Which of 13 crystals that contain scandium has an effective electron mass of 0.26 mₑ, within 0.02 mₑ? The effective electron mass is calculated with LDA in CP2K, one candidate at a time. The crystal structures were relaxed beforehand with PBE. The table lists the band gap for each candidate, taken from earlier calculations.

| candidate | structure | band gap (eV) |
|---|---|---|
| Sc4AlInN6 | Pmmn | 0.8 |
| YSc2GaN4 | I4/mmm | 0.4 |
| Sc7InN8 | C2/m | 0.3 |
| Y2Sc3In3N8 | Cmm2 | 1.2 |
| KScTi2O6 | Amm2 | 2.4 |
| YSc2Ga2N5 | R3m | 0.8 |
| ScPb2AsO6 | Fm-3m | 2.3 |
| CaLaScO4 | I4mm | 3.4 |
| Y2ScInN4 | Cm | 0.9 |
| Sc2GaInN4 | Pmm2 | 1.5 |
| ScZn4InO7 | P6_3/mmc | 1.1 |
| Sc2AlInN4 | P2/m | 1.3 |
| Y2Sc2AlIn3N8 | P2 | 1.0 |

Among crystals that contain scandium, earlier results link a larger band gap to a larger effective electron mass in most cases. The search uses this. The search starts with YSc2Ga2N5, which gives 0.42 mₑ. A smaller band gap should lower the result, so YSc2GaN4 (0.4 eV) follows and gives 0.29 mₑ. By a linear estimate from the last two results, the target lies near a band gap of 0.3 eV. The closest candidate left is Sc7InN8 (0.3 eV), which yields 0.27 mₑ. With this result, the crystal sought is found after three runs.